Tuning the in-plane stress of AgHgPd2 (C2/m) through the biaxial strain in the (010) plane

The task was to set the biaxial strain in the (010) plane so that AgHgPd2 (C2/m) had an in-plane stress of -2.75 GPa, within 0.30 GPa. Calculations with PBE in the unnamed plane-wave code answered it. The answer had to come from runs at -2, -1, +1 and +2 %. Those were the only settings allowed.

A first run at -1 % came out at -1.58 GPa. So far the result was too high. It is known that more stretching needs more tensile stress. That pointed to -2 % as the next setting. The run gave -2.80 GPa. That met the tolerance. The search was over after two runs. By interpolation, exactly -2.75 GPa corresponded to about -1.96 %.